The aim is to find, among 12 crystals that contain indium, one with a minimum direct gap of 0.71 eV, within 0.08 eV. Candidates are calculated one after another with SCAN in VASP. Before these calculations, the structures had been relaxed with PBE. The mean atomic mass of every candidate is known beforehand:

```
candidate            mean atomic mass (u)
AlGaIn3N5 (R3m)                      51.1
AlGaIn2O6 (P-6m2)                    42.2
Al6InSb7 (R3m)                       80.6
AlInAs2 (R3m)                        72.9
GaInAsP (Pmm2)                       72.6
InCo3SnS2 (R-3m)                     67.8
ScInBi2O6 (R3)                       67.4
Sc2GaInCd2O8 (C2/m)                  44.8
In8Te6SeS (Cmm2)                    112.2
Al2InAs3 (Imm2)                      65.6
GaInO3 (R32)                         46.5
Sc2InN3 (P-3m1)                      41.1
```

For crystals that contain indium, earlier results show that the minimum direct gap is mostly smaller where the mean atomic mass is higher. This helps in choosing which candidate to try.

GaInAsP is calculated first. The result is 0.33 eV.

Too low. The search moves to a lower mean atomic mass and takes Al2InAs3 (65.6 u). Its result is 1.27 eV.

A linear estimate through the last two points gives a mean atomic mass of about 69.8 u. The nearest candidate still untried is InCo3SnS2, at 67.8 u, and it gives 0.65 eV.

InCo3SnS2 gives 0.65 eV, which meets the target. The search needed three runs.